Memo: minimum direct gap requirement and candidate selection among crystals of space group R3m that contain nitrogen

This memo reports a search among 14 crystals of space group R3m that contain nitrogen for one with a minimum direct gap of 0.66 eV, to within 0.09 eV. Candidates are calculated one after another with PBEsol using VASP.

Below are the candidates with their mean nearest-neighbour distance, obtained in earlier calculations.

| candidate | mean nearest-neighbour distance (Å) |
|---|---|
| Hf2GeN4 | 1.969 |
| LiNO3 | 1.409 |
| MgSiN2 | 1.785 |
| NaNO3 | 1.506 |
| AlGa4N5 | 1.928 |
| ZrSn2N4 | 2.112 |
| TaRuCN | 2.061 |
| NaCNO | 1.512 |
| Y2Al2In3N7 | 2.262 |
| Sc4Al3N7 | 2.136 |
| BaHfN2 | 2.130 |
| KNO3 | 1.567 |
| YScGa2N4 | 2.206 |
| YInN2 | 2.186 |

Guided by earlier results for crystals of space group R3m that contain nitrogen, where a larger mean nearest-neighbour distance mostly came with a smaller minimum direct gap, the search picks candidates accordingly.

The first candidate is TaRuCN, and its minimum direct gap comes out as 0.44 eV.

Too low. Moving to a smaller mean nearest-neighbour distance, the next candidate is Hf2GeN4 (1.969 Å), which gives 0.69 eV.

Result within tolerance: Hf2GeN4, with 0.69 eV. Runs made: two runs.